At what biaxial strain in the (0001) plane does the volume per atom of WN (WC type) come to 10.132 Å³, within a tolerance of 0.020 Å³? This is settled by calculations at the PET-MAD-S 1.6 level in UPET 0.3.1. Calculations are, however, available only at -1, 0, +1 and +2 %, so the answer must be drawn from these settings alone.

At -1 %, the calculation yields 10.008 Å³. It is known that stretching a crystal usually gives it more volume. As the result obtained so far is too low, the search moves accordingly to +1 %, where the value is 10.251 Å³.

Taking the last two results to lie on a straight line gives an estimate of about 0.0 %, and the run is made at the nearest available setting, 0 %. It gives 10.133 Å³. With the target met to within the tolerance, nothing further is required.

The table that follows sets out all of these runs in the sequence in which they were performed.

\begin{tabular}{lr}
\hline
strain (\%) & volume per atom (Å³) \\
\hline
-1 & 10.008 \\
1 & 10.251 \\
0 & 10.133 \\
\hline
\end{tabular}